Among 13 crystals that contain silver, we look for one whose formation energy comes to -0.586 eV/atom within 0.100 eV/atom, calculating the formation energy with MS2 in VASP for one candidate after another.

The candidates are listed below together with their mean atomic mass, which is known already.

| candidate | structure | mean atomic mass (u) |
|---|---|---|
| AlAgSe2 | I-42d | 73 |
| LiTa2AgO6 | R3 | 57 |
| AgRu | R-3m | 104 |
| Ag3Au | Cu3Au type | 130 |
| AlAgSeS | I2_12_12_1 | 61 |
| AlCuAgRh | F-43m | 75 |
| Ag3Au | P4/mmm | 130 |
| TaNbAg2O6 | R-3 | 59 |
| AgRu | CsCl type | 104 |
| AgMo | P4/nmm | 102 |
| AgBiTe2 | R-3m | 143 |
| Ca3Ag3BiP2 | P-6 | 79 |
| Ca3Ag3SbP2 | P-6 | 70 |

Earlier results for crystals that contain silver show that those with a higher mean atomic mass mostly have a higher formation energy as well, and this guides the choice among the candidates.

Taking AgRu (R-3m) as the first candidate, we obtain a formation energy of 0.586 eV/atom. As the last result is too high, we move to Ca3Ag3SbP2, whose mean atomic mass is lower at 70 u, and obtain -0.714 eV/atom. Joining the last two results by a straight line suggests a mean atomic mass of about 73 u for the target. Among the crystals not yet calculated, AlAgSe2, with 73 u, lies nearest, and its result is -0.634 eV/atom. The value lies within the tolerance, so this is the crystal the search was meant to find.